Which pressure brings the mean nearest-neighbour distance of MgIrP2 (R3m) to 2.3177 Å, within 0.0008 Å? PBE calculations in VASP are made at several settings to find out. The available settings are limited to 0, 1, 2 and 3 GPa.

At 0 GPa, the first result is 2.3233 Å.

So far the value was too high. The next setting, 1 GPa, lies on the side indicated by the fact that pressure usually brings the atoms closer together. Its result was 2.3177 Å.

The target of 2.3177 Å is met within the tolerance, and the search is complete.